Calculations with PET-OMat-S+D3(BJ), run in UPET 0.3.1, can tell us at which biaxial strain in the (010) plane the mean nearest-neighbour distance of VReMo2S8 (Imm2) comes to 2.3890 Å, within a tolerance of 0.0020 Å. Only the following settings can be computed: -2.4, -1.2, 0, +1.2 and +2.4 %.

At +1.2 %, the starting point, the result is 2.3794 Å. It is known that stretching a crystal usually moves its atoms apart. Because the result obtained so far is too low, the next run uses +2.4 %, and it yields 2.3887 Å. With this, the target of 2.3890 Å is met within the tolerance, and no further runs are needed.